We want the biaxial strain in the (0001) plane at which GeTe (R3m) has a density of 6.026 g/cm³, to within 0.008 g/cm³, and we find it with r2SCAN calculations in VASP 6.6.1. The possible settings are -2, -1, 0, +1 and +2 %. Runs at other values are not an option.

A first calculation at 0 % yields 5.957 g/cm³. The value so far is too low. Since stretching a crystal usually lowers its density, the next setting to try is −1 %, which gives 6.003 g/cm³. The result moved toward the target without reaching it. A run further on, at −2 %, gives 6.042 g/cm³. Neither −2 % nor −1 % works. These neighbouring settings give results on either side of the target of 6.026 g/cm³, but both fall outside the tolerance. The best we can do is −2 %, which gives 6.042 g/cm³, while a straight line between the two results crosses the target at about −1.6 %.